### Finding the biaxial strain in the (100) plane that gives Zn3CdSe2S2 (Cmm2) the wanted volume per atom

At which biaxial strain in the (100) plane does the volume per atom of Zn3CdSe2S2 (Cmm2) reach 23.383 Å³, within 0.040 Å³? We answer this with PBE calculations in GPAW 26.7.0. Only 0, +0.8, +1.6 and +2.4 % are available as settings for the runs.

Our first run uses 0 % and returns 23.168 Å³.

The current value is too low. Physics tells us that stretching a crystal usually gives it more volume. On that basis we pick +0.8 % next and get 23.396 Å³.

That is within the tolerance, so no further runs are needed.

An interpolation between the runs gives about +0.754 % for exactly 23.383 Å³.